We seek a crystal with a Debye temperature of 603.1 K, within 20.0 K, among 9 crystals of space group P-3m1. Each candidate is calculated in turn with PBEsol, using the unnamed code.

The starting point is the volume per atom of each candidate, taken from earlier calculations. The table lists them.

```
candidate	volume per atom (Å³)
MgPb2S3	22.9
ZrMo3N4	10.3
MgPb2SeS2	23.8
Al3Ni2Rh	12.3
Nb2N3	10.3
CaMg2As2	22.9
VWC2	9.8
ZrWN2	10.9
Hf2TiC3	11.5
```

Among crystals of space group P-3m1, a larger volume per atom mostly goes with a smaller value of the Debye temperature, according to earlier results. The search uses this relation.

1. For the first candidate, MgPb2SeS2, the Debye temperature is 246.2 K.
2. This result is too low. A crystal with a smaller volume per atom is taken next. This is Al3Ni2Rh, with a volume per atom of 12.3 Å³, and it gives 411.6 K.
3. The target lies above this value. The next crystal should have a smaller volume per atom, and VWC2, at 9.8 Å³, is chosen. Its result is 693.9 K.
4. This result is too high. A crystal with a larger volume per atom is taken next. This is Hf2TiC3, with a volume per atom of 11.5 Å³, and it gives 608.4 K.

This crystal meets the target of 603.1 K within the tolerance. Four runs were needed in total.